Selecting among crystals of space group I4/mmm by volume per atom

The question is which of 10 crystals of space group I4/mmm has a volume per atom of 12.84 Å³, within 0.90 Å³. The volume per atom is calculated with PBE in VASP 6.6.1, for one candidate at a time. The table below lists the mean atomic mass of each candidate. These values are already known.

| candidate | mean atomic mass (u) |
|---|---|
| Sc2Hf | 89.5 |
| Al3B2As | 29.6 |
| Ti5Si2S | 40.9 |
| Si2Sb2Se | 75.7 |
| Ge2S | 59.1 |
| Rb2NbSb2 | 101.5 |
| Si2NF2 | 21.6 |
| Cs2Cu | 109.8 |
| Sb2Se5 | 91.2 |
| Ta2N | 125.3 |

The choice is guided by earlier results. For crystals of space group I4/mmm, those with a higher mean atomic mass mostly show a larger volume per atom.

The search starts with Sb2Se5. It gives 35.07 Å³.

Since this is too high, Ti5Si2S is chosen next. Its mean atomic mass, 40.9 u, is lower. It gives 17.34 Å³.

A straight line through the last two results puts the target at a mean atomic mass of about 28.1 u. Of the candidates left, Al3B2As comes nearest, at 29.6 u. It gives 15.58 Å³.

The value is too high. So the search moves to a lower mean atomic mass. The next candidate is Si2NF2 (21.6 u), which gives 12.55 Å³.

The value is close enough to 12.84 Å³. This crystal is therefore the answer.